## A target minimum direct gap among crystals that contain antimony

For a set of 9 crystals that contain antimony, the task is to find one with a minimum direct gap of 1.30 eV, within 0.10 eV. Candidates are calculated one by one with PBEsol in ABINIT 10.8.3.

For each candidate, the volume per atom was already available from earlier calculations:

| candidate | structure | volume per atom (Å³) |
|---|---|---|
| ScSbO4 | I-4 | 26.455 |
| Ga2SbP | I-42d | 23.915 |
| SrSb2O6 | P-31m | 14.563 |
| Sr2AlSbO6 | Fm-3m | 11.717 |
| KSnSb | P6_3mc | 35.848 |
| ScPtSb | half-Heusler | 20.947 |
| ScPdSb | half-Heusler | 20.772 |
| ScNiSb | half-Heusler | 18.323 |
| K2AuSb | Cmcm | 32.708 |

For crystals that contain antimony, earlier results show that a larger volume per atom mostly goes with a smaller minimum direct gap, and the choice of candidates followed this trend.

The first candidate is ScPtSb, and its minimum direct gap comes out as 0.89 eV.

Since the value is too low, the next candidate is ScNiSb, with a smaller volume per atom of 18.323 Å³. Its result is 1.30 eV.

This crystal meets the target within the tolerance, which ended the search after two runs.